The aim is to find the share of S replaced by Se at which NaInS2 (R-3m) has a Debye temperature of 259.11 K, to within 4.00 K. Calculations were performed with PET-OMAD-S using UPET. Calculations are available only at the following settings: 0, 25, 75 and 100 %.

At 0 %, the initial calculation yields 323.32 K. The search began at the end of the range of settings. That result exceeded the target, which leaves settings in only one direction. Accordingly, 25 % followed, with a result of 299.79 K. From the last two points, a linear estimate puts the target at roughly 68 %. The nearest setting is 75 %, where the result is 259.99 K. The result is close enough to 259.11 K, so no further runs are needed. The search took three runs.